The volume per atom of 11 crystals that contain lead is calculated one by one with r2SCAN (GPAW) until one reaches 16.08 Å³ within 0.70 Å³.

Candidates with their known mean atomic mass:

| candidate | mean atomic mass (u) |
|---|---|
| Ga2PbTe4 (Cccm) | 122.44 |
| MgPbS2 (P4/mmm) | 73.91 |
| PbO (CsCl type) | 111.60 |
| Na2PbPBr (Cmmm) | 72.81 |
| AgPb (CsCl type) | 157.53 |
| PbZrO3 (P4mm) | 69.28 |
| PbZrO3 (Pnma) | 69.28 |
| Zn3Pb3Te5S (P3m1) | 123.98 |
| TiSnPb2O6 (P4/mmm) | 67.70 |
| ZnPbS2 (P-4m2) | 84.17 |
| Li2CuPb (F-43m) | 71.16 |

Earlier results for crystals that contain lead show that a higher mean atomic mass mostly goes with a larger volume per atom. This guides the choice of candidates here.

First candidate: PbZrO3 (P4mm). Volume per atom: 14.57 Å³. To bring the result up, MgPbS2 is calculated next, with a higher mean atomic mass of 73.91 u. It gives 22.80 Å³. Above target, so lower mean atomic mass next: Li2CuPb, mean atomic mass 71.16 u, gives 16.39 Å³. Accepted as the crystal looked for. Total: three runs.